Problem: at which biaxial strain in the (001) plane does the mean nearest-neighbour distance of AlGa5As6 (C222) reach 2.4704 Å, within 0.0010 Å? Calculations with MACE-MPA-0 in MACE answer this. Results can be obtained for -2, -1, 0, +1 and +2 %, and for no other settings.

Run one is made at +1 % and gives 2.4875 Å. Known from physics: stretching a crystal usually moves its atoms apart. With the current value too high, the search moves to 0 % and obtains 2.4800 Å. By a linear estimate from the last two runs, the target lies near -1.3 %. The closest setting available, -1 %, gives 2.4735 Å. Right direction, too short a step: -2 % is tried next and gives 2.4678 Å. As the target of 2.4704 Å sits between the results of the neighbouring settings -2 % and -1 % and neither is within the tolerance, no setting fits. -2 % is the closer of the two, at 2.4678 Å. Drawing a straight line between the two results, the target would be met at about -1.5 %.